Sought is the biaxial strain in the plane normal to [001] at which Si (diamond) has a minimum direct gap of 2.65 eV, within 0.01 eV. Calculations with r2SCAN in the unnamed code are used. Calculations can be carried out only at -2.33, -1.74, -1.51, -1.11, -1.04 and 0 %.

A first run is made at 0 %, giving 2.74 eV. With the end of the range already tried and found too high, the remaining settings all lay on one side. Of these, -1.51 % was chosen next. It gave 2.65 eV. This is within the tolerance, and the search ends.